**WN (wurtzite): adjusting the biaxial strain in the (0001) plane to match a given volume per atom**

Here is a search problem. For WN (wurtzite), at which biaxial strain in the (0001) plane does the volume per atom come to 11.291 Å³ within 0.030 Å³? The runs use PBE in GPAW 26.7.0. The available settings are limited to -3.6, -2.4, -1.2 and 0 %.

We start at 0 %. The result is 11.858 Å³.

So far the result is too high. Here it helps that stretching a crystal usually gives it more volume. Following that, we move to −1.2 %, which gives 11.674 Å³.

Using a linear estimate through the last two points gives about −3.7 %. The nearest setting is −3.6 %, and there the value is 11.291 Å³.

That is within the tolerance of the target, so no further runs are needed.